The task is to find which of 9 crystals that contain gallium has a minimum direct gap of 1.52 eV, give or take 0.07 eV. Each candidate is calculated in turn with r2SCAN+D3(BJ)-ATM, using the unnamed code. Previous calculations have established the volume per atom of every candidate. These values are collected in the following table.

| candidate | volume per atom (Å³) |
|---|---|
| GaInSb2 (Pmn2_1) | 31.5 |
| GaAlP2 (P3m1) | 20.2 |
| GaTe (P6_3/mmc) | 30.7 |
| Al2GaAs3 (P3m1) | 22.6 |
| Ga7AsP6 (Cm) | 20.4 |
| GaInAu2O4 (C2/m) | 13.2 |
| GaS (P6_3/mmc) | 21.7 |
| GaSe (P6_3/mmc) | 24.8 |
| Ga2Tl2Se3S (P3m1) | 27.0 |

The choice of candidates is guided by what earlier results show for crystals that contain gallium: a larger volume per atom usually comes with a smaller minimum direct gap.

1. For Al2GaAs3, tried first, the minimum direct gap is 1.67 eV.
2. The result is above the target. Turning to a crystal with a larger volume per atom, we pick GaSe (24.8 Å³) and get 1.51 eV.

The target of 1.52 eV has now been reached closely enough, and this crystal ends the search after two runs.